## On the pressure required for a given band gap of BaTiO3 (Amm2)

The aim was a band gap of 3.90 eV for BaTiO3 (Amm2), to within 0.03 eV, by adjusting the pressure. The calculations used G0W0@LDA in ABINIT 10.8.3. The geometries used here come from an earlier relaxation with PBE. It should be said that the calculations are restricted to 0, 3, 6 and 9 GPa.

At 0 GPa, the calculation gives 4.10 eV. With the first run at the end of the available range giving a value that is too high, all remaining settings lie on one side of it. Of these, 6 GPa is tried next and gives 3.71 eV.

Drawing a straight line through the two most recent points puts the target near 3.1 GPa, so the next run is at 3 GPa, the closest setting available, and it yields 3.88 eV. This agrees with 3.90 eV within the tolerance, so no further runs are needed.